Problem: at which pressure does the band gap of H2C7S6 (P-1) reach 0.894 eV, within 0.030 eV? Calculations with TASK in GPAW 26.7.0 answer this. The crystal structures had been relaxed with r2SCAN+D3(BJ) beforehand. Runs can be carried out at 0, 2, 4 and 6 GPa and at no other setting.

The first run, at 0 GPa, gives 1.425 eV.
The first run lies at a limit of the range, and its result is too high. Only one direction is left. The run at 2 GPa gives 1.165 eV.
From the last two runs, a straight line puts the target near 4.1 GPa. Taking the closest setting, 4 GPa, gives 0.993 eV.
Fitting a straight line to the last two runs gives roughly 5.2 GPa. The closest setting is 6 GPa, where the value is 0.884 eV.
The deviation from the target 0.894 eV is within the tolerance. The search ends here.